Which of 11 germanium-doped crystals has a substitution energy of 1.526 eV, within 0.200 eV? Substitution energy is calculated one candidate at a time with HSE06 in the unnamed code.

The change in volume per atom of each candidate is known from earlier calculations.

\begin{tabular}{lrrr}
\hline
candidate & crystal structure & defect & change in volume (\%) \\
\hline
ZrSiO4 & I4\_1/amd & Ge-doped, cell of 36 atoms & 1.29 \\
TiAl2 & I4\_1/amd & Ge-doped, cell of 24 atoms & -0.39 \\
MgSiN2 & Pna2\_1 & Ge-doped, cell of 32 atoms & 6.14 \\
Hf2Ni2Si3 & Cmcm & Ge-doped, cell of 28 atoms & 0.61 \\
AlPt & P2\_13 & Ge-doped, cell of 32 atoms & 0.32 \\
Ta2GaC & P6\_3/mmc & Ge-doped, cell of 32 atoms & 3.67 \\
Nb5Si3 & P6\_3/mcm & Ge-doped, cell of 32 atoms & 0.42 \\
CdSnO3 & Pnma & Ge-doped, cell of 40 atoms & -1.87 \\
HfNi2Si2 & I4/mmm & Ge-doped, cell of 45 atoms & 0.45 \\
MgSe & zinc blende & Ge-doped, cell of 54 atoms & 0.74 \\
FeSi & CsCl type & Ge-doped, cell of 32 atoms & 0.94 \\
\hline
\end{tabular}

Earlier results for germanium-doped crystals show that those with a larger change in volume per atom mostly have a higher substitution energy. This guides the choice.

1. Ge-doped ZrSiO4 first: 3.933 eV.
2. The result is too high, so Ge-doped CdSnO3 follows, its change in volume per atom smaller at −1.87 %. Result 0.416 eV.
3. The last two results, joined by a straight line, reach the target at a change in volume per atom of approximately −0.87 %. The next candidate is therefore Ge-doped TiAl2 (−0.39 %), giving 0.218 eV.
4. The result for Ge-doped TiAl2 goes the wrong way. Change in volume per atom does not decide everything. Search goes on. Because the result is too low, a candidate with a larger change in volume per atom followed, namely Ge-doped MgSe with 0.74 %. The calculated value is 3.271 eV.
5. Linear estimate from the last two results: change in volume per atom about 0.09 %. Closest remaining is Ge-doped AlPt, at 0.32 %, giving 1.533 eV.

That meets the target. The search ends with this crystal after five runs.